Identification of a crystal with a prescribed effective hole mass among crystals that contain tungsten

Among 13 crystals that contain tungsten, the one with an effective hole mass of 0.466 mₑ, within 0.080 mₑ, is sought. The effective hole mass is calculated for one candidate at a time with PBEsol in VASP. Values of band gap from earlier calculations are given below for all candidates.

<table>
<tr><th>candidate</th><th>structure</th><th>band gap (eV)</th></tr>
<tr><td>WMoPb2O8</td><td>I-4</td><td>2.7</td></tr>
<tr><td>Zn5CdW2N8</td><td>P1</td><td>2.2</td></tr>
<tr><td>WGePbO6</td><td>P2</td><td>3.4</td></tr>
<tr><td>HfW2SnN4O4</td><td>Cm</td><td>1.5</td></tr>
<tr><td>WS3</td><td>Cmce</td><td>0.6</td></tr>
<tr><td>Cu2WO4</td><td>spinel</td><td>0.7</td></tr>
<tr><td>Zn6WTeN8</td><td>Pm</td><td>1.1</td></tr>
<tr><td>Mg3ZnW4N8</td><td>C2/m</td><td>0.6</td></tr>
<tr><td>Rb3W2Cl9</td><td>P6_3/mmc</td><td>1.2</td></tr>
<tr><td>HfWH2O6</td><td>R-3</td><td>2.1</td></tr>
<tr><td>CsNbWO6</td><td>Imma</td><td>2.8</td></tr>
<tr><td>Ba2CaWS6</td><td>I4/m</td><td>0.3</td></tr>
<tr><td>Zr2WMoO10</td><td>Cm</td><td>0.7</td></tr>
</table>

Among crystals that contain tungsten, earlier results indicate that the effective hole mass is mostly larger where the band gap is larger. This trend was used in selecting candidates. The search is started with WGePbO6, which gives 2.906 mₑ. With the result above the target, WS3 is selected next for its smaller band gap of 0.6 eV. This yields 0.435 mₑ. This is within the tolerance of the target, 0.466 mₑ, and this crystal is therefore identified as the one sought. The search ended after two runs.